Problem: which of the 10 crystals of four elements has a band gap of 0.416 eV, to within 0.080 eV? The band gap is calculated with PBEsol in GPAW 26.7.0, one candidate at a time. Structural relaxation had been carried out beforehand with r2SCAN.

For every candidate the mean atomic mass is known in advance:

| candidate | structure | mean atomic mass (u) |
|---|---|---|
| Mg2GeSn2O8 | C2/m | 37.4 |
| ZnAlNO | Pmc2_1 | 30.6 |
| ScInCu2O4 | C2/m | 43.9 |
| Zn2Al3GaO8 | Cm | 29.2 |
| Ti3TaSi2Ge2 | Pmmm | 65.7 |
| CsGeIBr2 | P4/mmm | 98.4 |
| Cd3BiSbAs2 | P-6m2 | 116.8 |
| Pb4TeSe2S | C2/m | 143.3 |
| Ga3SbAsP | P3m1 | 72.8 |
| TaPb2BiO6 | Pmm2 | 90.0 |

In earlier results for crystals of four elements, the mean atomic mass and band gap mostly move in opposite directions, a higher mean atomic mass going with a smaller band gap. This shapes the choice.

1. The calculation for Cd3BiSbAs2, taken first, gives 0.000 eV.
2. Below target, so the next candidate has a lower mean atomic mass. This is CsGeIBr2, at 98.4 u, giving 0.423 eV.

That matches the target within the tolerance, and the search is complete after two runs.